**Locating the biaxial strain in the (001) plane at which ZnCd3O4 (P-43m) attains a given volume per atom**

The biaxial strain in the (001) plane at which the volume per atom of ZnCd3O4 (P-43m) attains 15.595 Å³, within 0.005 Å³, was located by means of PBE calculations in GPAW 26.7.0. Runs are available at -1, -0.5, 0, +0.5 and +1 % and at no other settings.

The first run was performed at 0 % and gave 15.569 Å³. It is known that stretching a crystal usually gives it more volume. With the current value too low, the search moved to +1 %, where the result was 15.615 Å³. A linear estimate based on the last two runs places the target near +0.57 %. We therefore calculated at +0.5 %, the closest available setting, and obtained 15.593 Å³. With this value inside the tolerance, the search was concluded.